For GaAlP2 (P3m1), the band gap depends on the pressure. This search finds the pressure that gives a band gap of 2.202 eV, within 0.001 eV. The calculations are done with G0W0@PBE in ABINIT 10.8.3. Structure relaxation was done in a separate step with LDA. Runs are possible only at the following settings: 0, 5, 10 and 20 GPa.

The first run is at 20 GPa. It gives 2.090 eV. With 5 GPa, the second run gives 2.203 eV. It is chosen because the first run, made at the end of the range, gave a value that is too low. Only one side of the range was left to search. This meets the tolerance. The workflow ends the search.